Search among crystals of space group P4/mmm for a wanted net spin moment per atom

The question was which of 11 crystals of space group P4/mmm would give a net spin moment per atom of 0.52 μB, with a tolerance of 0.04 μB. Candidates were calculated one after the other with PBEsol in Quantum ESPRESSO. The calculations started from crystal structures that had been relaxed with PBE. For each candidate, the density of states near the Fermi level was available from previous calculations. These values are listed here.

```
candidate,DOS within 0.2 eV of the Fermi level (states/eV per atom)
Co2NiPt,1.1
Sr2MnCoO6,0.6
Ca2VCoO6,0.4
LaTiAl2O6,0.2
Ca2NbFeO6,0.3
Co2NiIr,1.5
Mn3Zn2Tl,0.7
Sr2MnCrO6,0.4
Sr2VMnO6,0.2
HfVN2,0.7
LaMn2Ge2C,0.7
```

We used a trend seen in earlier results for crystals of space group P4/mmm: a higher density of states near the Fermi level mostly went with a larger net spin moment per atom. The first candidate was Ca2NbFeO6, whose net spin moment per atom came out at 0.33 μB. With the result too low, we chose Ca2VCoO6, whose density of states near the Fermi level of 0.4 states/eV per atom was higher. Its calculation gave 0.17 μB. With Ca2VCoO6, the result moved away from the target although the rule of thumb suggested otherwise, so the density of states near the Fermi level was not the only factor at work. The search continued. Because the last result was too low, Mn3Zn2Tl, with a higher density of states near the Fermi level of 0.7 states/eV per atom, was calculated next and gave 1.73 μB. With the result too high, we chose Sr2MnCoO6, whose density of states near the Fermi level of 0.6 states/eV per atom was lower. Its calculation gave 0.56 μB. With this result close enough to 0.52 μB, the search among the crystals was complete.